The task is to pick out, from 10 crystals that contain ruthenium, one that has a net spin moment per atom of 1.096 μB within 0.060 μB. We calculate the net spin moment per atom for a single candidate at a time with PBE, run in FLEUR MaX-R8.1. The structures used here were not relaxed with the same method but had been relaxed beforehand with PBEsol. Earlier calculations have already provided the density of states near the Fermi level for every candidate, as shown in the table below.

```
candidate          DOS within 0.2 eV of the Fermi level (states/eV per atom)
Sr2ZrRuO6 (C2/m)                                                         0.3
Co2Ag3Ru (P2/m)                                                          1.0
NbCoNiRu (Pmmm)                                                          0.9
Sr2RuSnO6 (I4/m)                                                         0.5
Co7Ru (Im-3m)                                                            1.4
Mn3Ru3Sn2 (P4mm)                                                         1.0
Fe2NiRu (P4/mmm)                                                         1.2
Fe2PdRu (P4/mmm)                                                         1.5
NiIrRuGe (P4mm)                                                          1.0
TiAl2Ru (Heusler)                                                        1.0
```

For crystals that contain ruthenium, earlier results suggest that a higher density of states near the Fermi level usually goes together with a larger net spin moment per atom. This gives us a useful hint about which candidate to try next.

Our first choice is Fe2NiRu. Its net spin moment per atom turns out to be 1.291 μB. To bring the value down toward the target, we pick a crystal with a lower density of states near the Fermi level, namely Mn3Ru3Sn2 with 1.0 states/eV per atom. It yields 1.055 μB. With this result we have found the crystal we were after, and no further calculations are needed. In total, the search for 1.096 μB took two runs.